Among 13 point defects in crystals that contain silicon, I look for one with a maximum gap near the Fermi level of 4.4 eV, within 0.1 eV, calculating one candidate at a time with HSE06 in the unnamed plane-wave code.

The distance to the site's neighbours of each candidate is known from earlier calculations and appears in the table below.

<table>
<tr><th>candidate</th><th>crystal structure</th><th>defect</th><th>mean distance to neighbours (Å)</th></tr>
<tr><td>CdSiSnO5</td><td>C2/c</td><td>In-doped, cell of 32 atoms</td><td>2.014</td></tr>
<tr><td>ZnCu2SiS4</td><td>Pmn2_1</td><td>Sb-doped, cell of 32 atoms</td><td>2.492</td></tr>
<tr><td>Si2CN4</td><td>Aea2</td><td>Ge-doped, cell of 28 atoms</td><td>1.640</td></tr>
<tr><td>ZnAg2SiS4</td><td>Pc</td><td>Cd-doped, cell of 32 atoms</td><td>2.523</td></tr>
<tr><td>Si2N2O</td><td>Cmc2_1</td><td>Nb-doped, cell of 40 atoms</td><td>1.953</td></tr>
<tr><td>ZnAg2SiO4</td><td>Pc</td><td>S-doped, cell of 32 atoms</td><td>2.150</td></tr>
<tr><td>ZnCdSi2As4</td><td>I-4</td><td>Au-doped, cell of 64 atoms</td><td>2.539</td></tr>
<tr><td>SrSiO3</td><td>cubic perovskite</td><td>H-doped, cell of 40 atoms</td><td>1.951</td></tr>
<tr><td>CaSiO3</td><td>cubic perovskite</td><td>S-doped, cell of 40 atoms</td><td>2.095</td></tr>
<tr><td>BaSi2</td><td>Pnma</td><td>Na-doped, cell of 24 atoms</td><td>2.977</td></tr>
<tr><td>Ag2SiTe3</td><td>Cmc2_1</td><td>Pb-doped, cell of 36 atoms</td><td>3.156</td></tr>
<tr><td>Bi2SiO5</td><td>Cmc2_1</td><td>Ti-doped, cell of 32 atoms</td><td>2.206</td></tr>
<tr><td>Ba3SiO5</td><td>I4/mcm</td><td>Se-doped, cell of 36 atoms</td><td>2.235</td></tr>
</table>

Among point defects in crystals that contain silicon, a larger distance to the site's neighbours mostly goes with a smaller maximum gap near the Fermi level, according to earlier results. That guides which candidate I try.

1. First comes Cd-doped ZnAg2SiS4. Its maximum gap near the Fermi level is 2.8 eV.
2. Too low, so I move to a smaller distance to the site's neighbours. S-doped CaSiO3 has 2.095 Å and comes out at 4.3 eV.

That is within the tolerance, so this is the crystal the search was for.